Calculations with EAM in LAMMPS 22 Jul 2025 are used, one candidate at a time, to find which of 13 crystals of space group Cm that contain copper has a longitudinal speed of sound of 4.9 km/s to within 0.1 km/s. Listed in the following table is the mean nearest-neighbour distance of each candidate, as obtained in earlier calculations.

```json
[
  {"candidate": "Co4NiCu", "mean nearest-neighbour distance (Å)": 2.496},
  {"candidate": "Co2Ni3Cu2", "mean nearest-neighbour distance (Å)": 2.486},
  {"candidate": "NiCu2Pt", "mean nearest-neighbour distance (Å)": 2.522},
  {"candidate": "NiCuAgPd", "mean nearest-neighbour distance (Å)": 2.655},
  {"candidate": "CoCu", "mean nearest-neighbour distance (Å)": 2.501},
  {"candidate": "Co2CuAg", "mean nearest-neighbour distance (Å)": 2.563},
  {"candidate": "Co4NiCu5", "mean nearest-neighbour distance (Å)": 2.507},
  {"candidate": "CoCu5Pt", "mean nearest-neighbour distance (Å)": 2.509},
  {"candidate": "Ti2Al3Cu", "mean nearest-neighbour distance (Å)": 2.772},
  {"candidate": "Co2Ni3Cu", "mean nearest-neighbour distance (Å)": 2.490},
  {"candidate": "Cu4AgPt", "mean nearest-neighbour distance (Å)": 2.572},
  {"candidate": "Co3NiCu2", "mean nearest-neighbour distance (Å)": 2.497},
  {"candidate": "Ni5Cu", "mean nearest-neighbour distance (Å)": 2.483}
]
```

The choice of the next candidate draws on earlier results for crystals of space group Cm that contain copper: there, a larger mean nearest-neighbour distance mostly accompanies a lower longitudinal speed of sound.

A first calculation for CoCu5Pt yields 4.4 km/s. To bring the value up, the next candidate is Co2Ni3Cu2, whose mean nearest-neighbour distance is smaller at 2.486 Å. The result is 5.3 km/s. The last two results, joined by a straight line, point to a mean nearest-neighbour distance of about 2.496 Å. With 2.496 Å, Co4NiCu comes closest of the remaining candidates. Its result is 5.4 km/s. Moving away from the target, the result for Co4NiCu runs against the rule of thumb, and mean nearest-neighbour distance evidently is not all that counts. The search goes on. With the value too high, Co4NiCu5 follows, having a larger mean nearest-neighbour distance of 2.507 Å. It gives 5.0 km/s. This crystal is therefore the one that was sought.